**A crystal with a given band gap among crystals of space group C2**

Calculations with GLLB-SC in GPAW are run on 13 crystals of space group C2, one after the other, until one has a band gap of 3.35 eV within 0.30 eV. Structures were taken from an earlier relaxation with r2SCAN.

The mean atomic mass of each candidate is already known. It is listed below.

```
candidate	mean atomic mass (u)
Si2GeO6	25.0
SiGe3O8	31.2
ZnAlInTe2S2	75.2
Y2ScIn3N6	54.3
Mg2SiSnN4	31.4
Si8Ge7C	46.6
MgZnCd2Hg2Te6	123.4
Sn2SeS3	68.8
B3AsO6	20.3
Zn2Si2Sb3As	78.4
Zr3Si3N8	33.6
K2Hg3Ge2S8	72.1
Zr2TeS3	67.7
```

Earlier results for crystals of space group C2 show that those with a higher mean atomic mass mostly have a smaller band gap. This guides the choice.

A first calculation on MgZnCd2Hg2Te6 gives 1.00 eV. To bring the value up, a crystal with a lower mean atomic mass is chosen. This is Zn2Si2Sb3As (78.4 u), which gives 0.92 eV. Contrary to the rule of thumb, the result for Zn2Si2Sb3As moved away from the target. The mean atomic mass is not the only factor here. We go on. To bring the value up, a crystal with a lower mean atomic mass is chosen. This is Si8Ge7C (46.6 u), which gives 0.73 eV. This goes against the rule of thumb: Si8Ge7C moved the value away from the target. So the mean atomic mass alone does not decide it. We continue. To bring the value up, a crystal with a lower mean atomic mass is chosen. This is B3AsO6 (20.3 u), which gives 7.30 eV. Linear estimate: a mean atomic mass of about 36.1 u. Nearest candidate left: Zr3Si3N8, with 33.6 u. Result: 3.35 eV. This crystal is the one that was looked for.